Searching among crystals of space group I4_1/amd for a given density

Calculations with vdW-DF in SIESTA 5.4.2 are used to find which of 8 crystals of space group I4_1/amd has a density of 4.7 g/cm³, within 0.1 g/cm³. They are made for one candidate at a time.

For every candidate the mean atomic mass is already known, and the table below lists it.

```
candidate  mean atomic mass (u)
ZrCO4                      27.9
SiO2                       20.0
NaScO2                     25.0
HfO2                       70.2
CsReO4                     63.9
TiO2                       26.6
NaReO4                     45.5
ZrSiO4                     30.6
```

Earlier results for crystals of space group I4_1/amd show that those with a higher mean atomic mass mostly have a higher density. This guides the choice of the next candidate.

The first candidate is ZrSiO4, whose density comes out as 4.4 g/cm³.

The result lies below the target. We therefore turn to a crystal with a higher mean atomic mass, namely NaReO4 (45.5 u), and obtain 4.3 g/cm³.

With NaReO4 the value moved the wrong way. The mean atomic mass guides the search, but it does not decide everything, and we carry on. Since the value is too low, the next candidate is CsReO4, with a higher mean atomic mass of 63.9 u. Its result is 4.7 g/cm³.

With this, the crystal that matches the target of 4.7 g/cm³ has been found.